Using PBEsol in CP2K, we look for the strain along [100] under uniaxial stress that gives IrCS4 (P2_1/c) a transverse strain of -0.07 %, within 0.02 %. We are restricted to the settings -1.5, -0.75, +0.75 and +1.5 %, since these are the only ones for which calculations can be run.

The first run, at +1.5 %, gives -0.13 %. The value so far is too low. Since a crystal that is stretched in one direction usually shrinks across it, the next setting lies on the side that corrects this, and it is -0.75 %. It gives 0.08 %. A linear estimate from the last two runs places the target near +0.86 %. We take the nearest available setting, +0.75 %, and obtain -0.06 %. With -0.06 % at +0.75 % the target is met, and the search ends after three runs.